The biaxial strain in the (100) plane at which Ga3AlAs4 (I-42m) attains a minimum direct gap of 1.44 eV, within 0.01 eV, is sought through calculations with GLLB-SC in GPAW 26.7.0. The crystal structures were relaxed beforehand with r2SCAN. The runs are restricted to 0, +0.5, +1 and +1.5 %.

Initially, at +1 %, the value is 1.34 eV. As the value is too low and the trend unknown, a second run at +1.5 % yields 1.25 eV.

A linear estimate places the target at about +0.44 %. The run at the nearest setting, +0.5 %, yields 1.44 eV. The target of 1.44 eV is thus met within the tolerance.